Looking for a crystal with a chosen substitution energy among copper-doped crystals

I tried to identify which of 13 copper-doped crystals has a substitution energy matching 1.13 eV within 0.20 eV. For this I ran SevenNet-0 calculations in SevenNet, one candidate at a time.

For each candidate, the distance to the site's neighbours is known from earlier calculations, as shown in the following table.

| candidate | crystal structure | defect | mean distance to neighbours (Å) |
|---|---|---|---|
| MgGeN2 | Pna2_1 | Cu-doped, cell of 32 atoms | 2.092 |
| Ba2ZnAsN | P2_1/m | Cu-doped, cell of 40 atoms | 1.912 |
| CdO | rock salt | Cu-doped, cell of 32 atoms | 2.243 |
| MgCdSeS | P3m1 | Cu-doped, cell of 36 atoms | 2.432 |
| SnSe | rock salt | Cu-doped, cell of 32 atoms | 2.820 |
| CrAgSe2 | R3m | Cu-doped, cell of 28 atoms | 2.549 |
| ZrHfO4 | P-4m2 | Cu-doped, cell of 24 atoms | 1.910 |
| MgGa2O4 | spinel | Cu-doped, cell of 28 atoms | 2.007 |
| AlInCdO4 | Imma | Cu-doped, cell of 28 atoms | 2.175 |
| PdSe | NiAs type | Cu-doped, cell of 36 atoms | 2.671 |
| Co9S8 | Fm-3m | Cu-doped, cell of 34 atoms | 2.443 |
| Mg2ZnCdS4 | I-42m | Cu-doped, +1.2% biaxial strain in the (001) plane, cell of 32 atoms | 2.352 |
| Mg2Mn3AlSe8 | R-3m | Cu-doped, cell of 28 atoms | 2.463 |

I chose the next candidate based on earlier results for copper-doped crystals, where a larger distance to the site's neighbours usually comes with a lower substitution energy.

The search started with Cu-doped AlInCdO4, whose substitution energy turned out to be 1.56 eV.

Since the result was above the target, I moved to a larger distance to the site's neighbours and tried Cu-doped CdO (2.243 Å), which gave 1.54 eV.

To bring the result down, I went to Cu-doped Mg2ZnCdS4, which has a larger distance to the site's neighbours (2.352 Å). Its result was 1.60 eV.

The result for Cu-doped Mg2ZnCdS4 moved away from the target, against the rule of thumb, so the distance to the site's neighbours is clearly not all that matters. I continued the search anyway. Because the result was too high, I looked for a larger distance to the site's neighbours and chose Cu-doped Co9S8 at 2.443 Å. I got 1.03 eV.

That meets the target of 1.13 eV within the tolerance, so this is the crystal I wanted, found after four runs.